Searching among crystals that contain magnesium for a target band gap

Which of 15 crystals that contain magnesium has a band gap of 2.291 eV, within 0.100 eV? The band gap is calculated for one candidate at a time with vdW-DF in SIESTA. The crystal structures had been relaxed with PBE before these calculations.

The mean atomic mass of each candidate is already known and is listed below.

```
candidate	structure	mean atomic mass (u)
MgZn2CdSe4	P-42m	72.9
Mg9ZnCd2O12	C2/m	29.2
MgHfCu2O4	P-3m1	49.2
MgZnTe2	Pmn2_1	86.2
MgGeO3	C2/c	29.0
Mg3Al2N4	C2/c	20.3
Mg3ZnO4	R-3m	25.3
MgZn2CdSe2S2	Cmm2	61.2
MgCdSn2O6	R3	47.0
Mg9Zn2CdO12	C2/m	27.2
MgZn2CdSe2S2	P-42m	61.2
MgCdW2O6	R3	60.0
MgZn2CdS4	P-42m	49.5
MgMnTe2	Pmn2_1	83.6
Mg3CdO4	R-3m	31.2
```

For crystals that contain magnesium, earlier results indicate that the band gap is mostly smaller when the mean atomic mass is higher. The search makes use of this.

Starting with Mg9Zn2CdO12, we obtain a band gap of 3.039 eV. The value exceeds the target, so we turn to a higher mean atomic mass and calculate MgCdSn2O6 (47.0 u), which yields 1.668 eV. A linear estimate from the last two results places the target near a mean atomic mass of 38.0 u. The closest remaining candidate is Mg3CdO4 (31.2 u), which yields 2.322 eV. With this result, the crystal sought has been found, after three runs in total.